For 10 crystals of space group Pm-3m, PBEsol calculations in Quantum ESPRESSO 7.5 determine the Young's modulus one crystal at a time until one matches 50 GPa within 10 GPa. From earlier calculations, the mean nearest-neighbour distance of every candidate is known:

\begin{tabular}{lr}
\hline
candidate & mean nearest-neighbour distance (Å) \\
\hline
LaB6 & 1.8473 \\
Ba4SeS3 & 3.2001 \\
Ba4Se3O & 3.1906 \\
NiIr3Si8 & 2.3683 \\
Ba4SeO3 & 2.9403 \\
Sr4SeO3 & 2.7492 \\
MgSc3C & 2.4734 \\
Sc4As3P & 2.6863 \\
K4HCl3 & 3.0706 \\
Zr3InN4 & 2.2967 \\
\hline
\end{tabular}

Earlier results for crystals of space group Pm-3m show that those with a larger mean nearest-neighbour distance mostly have a lower Young's modulus. This guides the choice among the candidates.

MgSc3C comes first and gives a Young's modulus of 125 GPa. Too high, so we choose Sr4SeO3, whose mean nearest-neighbour distance is larger at 2.7492 Å. Its result is 112 GPa. The result exceeds the target. We pick K4HCl3, with a larger mean nearest-neighbour distance of 3.0706 Å, and obtain 26 GPa. A straight line through the last two results puts the target at a mean nearest-neighbour distance of about 2.9809 Å. Among the remaining candidates, Ba4SeO3 comes nearest (2.9403 Å), and it gives 82 GPa. The results so far and the search rule suggest that the wanted crystal should have a mean nearest-neighbour distance between 2.9403 Å and 3.0706 Å. No untried candidate falls in this range, so the search stops here. Across four runs, the closest value is 26 GPa, for K4HCl3.